## Finding the strain along [0001] under uniaxial stress that gives Ru4Si3Ge (R3) a target density

This section determines the strain along [0001] under uniaxial stress for which Ru4Si3Ge (R3) attains a density of 8.763 g/cm³, to within 0.010 g/cm³, using r2SCAN calculations in VASP 6.6.1. Only the settings -2.4, -1.2, 0, +1.2 and +2.4 % are available for the runs.

As a starting point, a run at 0 % yields 8.710 g/cm³. So far the value is too low. Since stretching a crystal usually lowers its density, the next setting should lie on the side that corrects this, and -1.2 % was chosen. It gave 8.765 g/cm³. This run, at -1.2 %, reaches the target with 8.765 g/cm³, and the search concludes after two runs.